Which of 15 crystals of space group Pm-3m has a density of states at the Fermi level of 0.42 states/eV per atom, within 0.02 states/eV per atom? The density of states at the Fermi level is calculated with PBE in GPAW for one candidate at a time.

Previous calculations provide the volume per atom for all candidates.

```
candidate  volume per atom (Å³)
YB6                       9.818
In                       28.986
Sc3AlN                   17.174
NbV3C4                    9.696
Zr3NbC4                  12.486
Hf3NbC4                  12.247
ZnCd3O4                  12.782
Sc3GaN                   16.861
Sc3InN                   17.788
Ge                       19.900
Bi                       35.165
Ta3NbC4                  11.222
MnCd3O4                  12.994
Sc3TlN                   17.817
As                       20.400
```

Since earlier results for crystals of space group Pm-3m mostly pair a larger volume per atom with a higher density of states at the Fermi level, the candidates are chosen accordingly.

The calculation for the first candidate, MnCd3O4, yields 0.12 states/eV per atom. The result is too low. The next candidate therefore has a larger volume per atom: As, at 20.400 Å³, which gives 0.43 states/eV per atom. The result agrees with 0.42 states/eV per atom within the tolerance, which identifies this crystal as the one sought.